We searched 10 films that contain aluminium for a crystal whose electron affinity equals 4.3 eV to within 0.1 eV, calculating one candidate at a time with PBEsol in VASP 6.6.1.

For each candidate, the mean nearest-neighbour distance was already available from earlier calculations and is listed here.

\begin{tabular}{lrrr}
\hline
candidate & crystal structure & film & mean nearest-neighbour distance (Å) \\
\hline
Al3Sb2As(11-20) & P3m1 & 10.6 Å & 2.55 \\
Sc2Al2InN5(100) & C2/m & 8.8 Å & 2.01 \\
Sc3AlN4(010) & P2\_1/m & 4.6 Å & 1.97 \\
Li4TaAlO6(010) & Amm2 & 10.3 Å & 1.86 \\
AlGa2AsP2(100) & I-4m2 & 5.9 Å & 2.36 \\
InAlN2(100) & Pmn2\_1 & 9.9 Å & 1.92 \\
GaAlP2(100) & Pmn2\_1 & 7.7 Å & 2.32 \\
AlGa2SbAs2(010) & Imm2 & 10.3 Å & 2.48 \\
AlGa2As2P(010) & Cm & 4.0 Å & 2.34 \\
AlInSbP(11-20) & R3m & 4.3 Å & 2.44 \\
\hline
\end{tabular}

Among films that contain aluminium, earlier results showed that the electron affinity was mostly larger where the mean nearest-neighbour distance was larger, and candidates were chosen accordingly.

Starting with AlInSbP(11-20), we obtained 3.7 eV. The next candidate, Al3Sb2As(11-20), was chosen for its larger mean nearest-neighbour distance of 2.55 Å, because the previous value was too low. It gave 4.5 eV. A linear estimate from the two most recent results put the target near a mean nearest-neighbour distance of 2.52 Å. The closest remaining candidate was AlGa2SbAs2(010), with 2.48 Å, which yielded 4.3 eV. With this result, the crystal that was looked for had been found.